## NiGe (Pnma): reaching a set volume per atom by adjusting biaxial strain in the (001) plane

For NiGe (Pnma), I want to know at which biaxial strain in the (001) plane the volume per atom equals 13.11 Å³ to within 0.01 Å³. I run SIESTA with WC at a series of settings to find out. Runs are possible only at -3, -2, -1 and 0 %, so the answer has to come from these settings.

My first calculation was at 0 %. The result is 13.22 Å³. The value so far was too high. Since stretching a crystal usually gives it more volume, I moved to -1 %, on the side this points to, and obtained 13.11 Å³. That is close enough to the target of 13.11 Å³, and the search ends here.